This section searches 8 crystals of three elements for one with a volume per atom of 17.960 Å³ within 0.800 Å³. Each candidate's volume per atom is calculated in turn with PBEsol, using VASP. The table below lists the known mean atomic mass of each candidate.

```
candidate,structure,mean atomic mass (u)
VMoN2,Pmma,44
NiPtSi2,P2_1,77
MnFeNi2,Pmm2,57
Na3I2Br,P4/mmm,67
Y3GaN4,Pm,49
K3SbSe4,R3c,69
Zr4TiO10,I4/mmm,38
Mg2CdCu,Heusler,56
```

Previous results show a tendency, within crystals of three elements, for a higher mean atomic mass to go with a larger volume per atom. This informs the order in which candidates are examined. First to be calculated is Na3I2Br, with a volume per atom of 29.417 Å³. This is too high, so a crystal with a lower mean atomic mass comes next: Y3GaN4, whose mean atomic mass is 49 u. It gives 15.610 Å³. A straight line through the two most recent results gives an estimated mean atomic mass of 52 u for the target. Mg2CdCu, whose mean atomic mass of 56 u is the nearest available, gives 17.643 Å³. This meets the target of 17.960 Å³ to within tolerance, and the search among the crystals ends.